Calculations with PBE in VASP are used to determine the biaxial strain in the (001) plane at which the minimum direct gap of MgZnF4 (Cmmm) equals 4.89 eV, within a tolerance of 0.01 eV. Only the settings -2, -1, 0, +1 and +2 % can be used in the calculations.

We begin at 0 % and obtain 4.83 eV. The value is below the target, and one run alone does not indicate the direction of change. A second run at +1 % gives 4.78 eV. A linear estimate from the last two runs places the target near −1.2 %. We therefore run at −1 %, the closest setting available, and obtain 4.89 eV. This result lies within the tolerance of the target, and the search ends here.